Question: which of 13 crystals of space group R-3m has a shear modulus of 27.83 GPa, within 4.00 GPa? The shear modulus is calculated with PET-OMat-S in UPET 0.3.1, one candidate at a time.

The volume per atom of every candidate is known from earlier calculations and listed below.

```
candidate     volume per atom (Å³)
FeCoNi2                      11.00
Y3In2N5                      14.04
Ta2W4Mo                      16.62
AuIrS2                       19.64
TaNbCo4                      12.63
Sr2PdPt3                     20.46
Sc4Ga2PtIr                   18.20
AlFe2Sn                      13.55
TlPb                         31.55
Hf2PN                        14.69
Nb3Al4C6                     11.46
Ca10As5Br4Cl                 28.60
Zr5SiN8                      12.86
```

Among crystals of space group R-3m, those whose volume per atom is larger have mostly shown a lower shear modulus in earlier results. The search uses this as a guide.

The first candidate, Nb3Al4C6, gives 127.50 GPa.

The result is too high. Next comes Ca10As5Br4Cl, whose volume per atom is larger (28.60 Å³). It gives 18.04 GPa.

To go up, the next choice is Sr2PdPt3, whose volume per atom of 20.46 Å³ is smaller. It gives 43.93 GPa.

Outcome: none. By the search rule and the results so far, the volume per atom should lie between 20.46 Å³ and 28.60 Å³. No remaining candidate has a volume per atom in that interval. The nearest value came from Ca10As5Br4Cl (18.04 GPa).